The share of Ca replaced by Sr is to be found at which Ca4Al6O13 (I-43m) has a maximum zone-centre vibration frequency of 857.09 cm⁻¹, within 0.60 cm⁻¹. Calculations are done with rigid-ion Morse in LAMMPS. The available settings are limited to 25, 50, 75 and 100 %.

A first run at 50 % gives 849.11 cm⁻¹. This is too low. With one run, the direction is not yet known, so a second run is made at 25 %, giving 845.14 cm⁻¹. The last step went the wrong way. On the other side, 75 % gives 853.54 cm⁻¹. The last two runs, joined by a straight line, point to about 96 %. At 100 %, the nearest available, 857.16 cm⁻¹ is obtained. This result lies within the tolerance, so no further runs are needed. Total: four runs.

The runs are collected in the following table, in the order in which they were carried out.

```json
[
  {"share replaced (%)": 50, "max. vibration at Γ (cm⁻¹)": 849.11},
  {"share replaced (%)": 25, "max. vibration at Γ (cm⁻¹)": 845.14},
  {"share replaced (%)": 75, "max. vibration at Γ (cm⁻¹)": 853.54},
  {"share replaced (%)": 100, "max. vibration at Γ (cm⁻¹)": 857.16}
]
```